Which of 9 crystals of the CsCl type has a maximum lasting d-shell moment of 0.132 μB, to within 0.009 μB? To find out, the maximum lasting d-shell moment is calculated for one candidate at a time with PBEsol+DMFT in w2dynamics. The crystal structures had already been relaxed with r2SCAN before these calculations were made. DMFT describes the paramagnet at 600 K.

Here are the candidates alongside their maximum instantaneous d-shell moment, as found in earlier calculations.

| candidate | max. instantaneous moment of a d shell (μB) |
|---|---|
| CoSi | 1.3 |
| NiSn | 0.9 |
| AlRh | 1.1 |
| NiGe | 1.0 |
| AuPd | 0.6 |
| VRu | 1.9 |
| AlRu | 1.4 |
| InNi | 0.9 |
| TiPt | 1.6 |

Among crystals of the CsCl type, a larger maximum instantaneous d-shell moment has usually gone hand in hand with a larger maximum lasting d-shell moment. That pattern steers the search.

The first candidate is AuPd, with a maximum lasting d-shell moment of 0.042 μB.

To bring the value up, the next choice has a larger maximum instantaneous d-shell moment: InNi, at 0.9 μB, giving 0.045 μB.

The result falls short, pointing to a crystal with a larger maximum instantaneous d-shell moment. We take AlRh, at 1.1 μB, and obtain 0.030 μB.

The result for AlRh is further from the target than before, against the rule of thumb, which means the maximum instantaneous d-shell moment does not tell the whole story. The search goes on regardless. Since the value is below the target, a crystal with a larger maximum instantaneous d-shell moment comes next. AlRu, whose maximum instantaneous d-shell moment is 1.4 μB, yields 0.128 μB.

This is the crystal being sought, so the search ends here.